## Screening crystals of three elements for a target minimum direct gap

Among 10 crystals of three elements, one with a minimum direct gap of 2.151 eV ± 0.100 eV is sought. Each candidate is calculated in turn, using MS2 in GPAW.

Candidates and their known mean atomic mass:

| candidate | mean atomic mass (u) |
|---|---|
| InAlSb2 (P3m1) | 96.3 |
| Al2AsP (R3m) | 40.0 |
| CdSO4 (I-4) | 34.7 |
| Pb2SeS (P4/mmm) | 131.4 |
| K2SiF6 (Fm-3m) | 24.5 |
| TaInPt (half-Heusler) | 163.6 |
| KNbO3 (R3m) | 36.0 |
| Ag3Cl2F (I4/mmm) | 68.9 |
| HfPtSi (half-Heusler) | 133.9 |
| GaAlN2 (P-4m2) | 31.2 |

Among crystals of three elements, a higher mean atomic mass mostly goes with a smaller minimum direct gap, according to earlier results. The search uses this. Starting with Al2AsP, the calculation gives 2.610 eV. Above target. Ag3Cl2F, whose mean atomic mass is higher at 68.9 u, gives 2.098 eV. With a target of 2.151 eV, this crystal meets the criterion, and no further crystals are needed.